### The volume per atom of Nb2NiPt (P2/m) as a function of biaxial strain in the (001) plane: search for the target value

At which biaxial strain in the (001) plane does the volume per atom of Nb2NiPt (P2/m) come to 14.91 Å³, within 0.02 Å³? This is answered by PBEsol calculations carried out in VASP. The settings available for runs are limited to -0.75, 0, +0.75 and +1.5 %.

The calculation at +1.5 % yields 15.18 Å³. It is known that stretching a crystal usually gives it more volume. With the current value too high, +0.75 % was therefore chosen next, and 15.05 Å³ was obtained. The linear estimate based on the last two runs is -0.06 %. Taking the nearest available setting, 0 %, yields 14.92 Å³. The target of 14.91 Å³ is thus met within the tolerance, and the search is concluded after three runs.